The aim was to find the biaxial strain in the (001) plane that brings the volume per atom of MgF2 (rutile) to 11.25 Å³, within a tolerance of 0.03 Å³, on the basis of PBE+D3 calculations carried out in SIESTA. Runs can be carried out only at -3.6, -2.4, -1.2 and 0 %, with no intermediate settings.

Starting at −3.6 %, we obtain 10.90 Å³. With the current value too low, the choice of the next setting follows from the fact that stretching a crystal usually gives it more volume. Accordingly, −2.4 % is calculated next and yields 11.07 Å³. From a straight line through the last two points, the target should lie at roughly −1.1 %. The run at −1.2 %, the nearest setting available, yields 11.25 Å³. This value is within the tolerance, so the search ends after three runs.